We seek the biaxial strain in its plane at which ScTeCl (single layer) has a band gap of 1.98 eV, within 0.02 eV. The answer comes from HSEsol calculations in VASP 6.6.1. All structures were first relaxed with PBEsol. The calculations here used those structures. The calculations can be done at 0, +1, +2 and +3 % only.

First, a run at 0 %. It gives 1.60 eV. The search started from an extreme setting. That run gave a value that was too low. All remaining settings therefore lie on one side. The next choice was +1 %, which gave 1.74 eV. The last two runs define a straight line. It meets the target near +2.7 %. The nearest setting we can use is +3 %, which gives 1.99 eV. This matches the target within the tolerance, so the search ends after three runs.